This entry searches for the strain along [001] under uniaxial stress at which SnO2 (rutile) has a minimum optical phonon frequency of 110.42 cm⁻¹, within 0.40 cm⁻¹. All runs use MACE-MPA-0 in MACE 0.3.16. Runs are available only at -3, -1.5, 0, +1.5 and +3 %.

Run 1 at 0 % gives 112.33 cm⁻¹. That is too high. One run does not show which way to go. A second run is made at -3 %. It gives 108.25 cm⁻¹. The last two runs, joined by a straight line, point to about -1.4 %. The closest available setting is -1.5 %, which gives 110.24 cm⁻¹. That is close enough to 110.42 cm⁻¹. Search done after three runs.